Search over pressure for a chosen change in volume per atom in ScZnTlC2 (P-4m2)

Runs with PBE in VASP are used to locate the pressure at which the change in volume per atom of ScZnTlC2 (P-4m2) equals -18.36 %, within 0.60 %. Runs can be set up at 5, 10, 15 and 20 GPa. Intermediate settings are not possible.

Starting at 15 GPa, the result is -15.76 %. Above target. To find the direction, a second run at 5 GPa: -7.54 %. From a linear estimate through the last two points, the target lies at about 18.2 GPa. The nearest setting available is 20 GPa, which gives -18.56 %. That meets the target -18.36 % within tolerance. Search stopped after three runs.